The strain along [1-100] under uniaxial stress at which the volume per atom of TiCoNiSi6 (P3m1) reaches 13.77 Å³ within 0.01 Å³ is sought. It is determined by AM05 calculations with SIESTA. The settings available for runs are limited to -2, -1, 0, +1 and +2 %.

The calculation at 0 % yields 13.88 Å³.

It is known that stretching a crystal usually gives it more volume. With the current value too high, -2 % was therefore chosen next, and 13.78 Å³ was obtained.

This result lies within the tolerance of the target value, so no further runs were made.